# BaSrSi4 (P2/m): adjusting biaxial strain in the (010) plane to obtain a required mean nearest-neighbour distance

For BaSrSi4 (P2/m), the question is which biaxial strain in the (010) plane yields a mean nearest-neighbour distance of 2.683 Å, within 0.002 Å. The answer is sought through PBEsol calculations performed with VASP. The runs were restricted to -0.75, 0, +0.75 and +1.5 %, and no other settings can be evaluated.

The search begins at +0.75 %, which gives 2.673 Å. At this stage the result is too low. It is known that stretching a crystal usually moves its atoms apart. The search therefore moves to +1.5 %, where the value is 2.683 Å. The target is thereby reached within the tolerance, which ends the search after a total of two runs.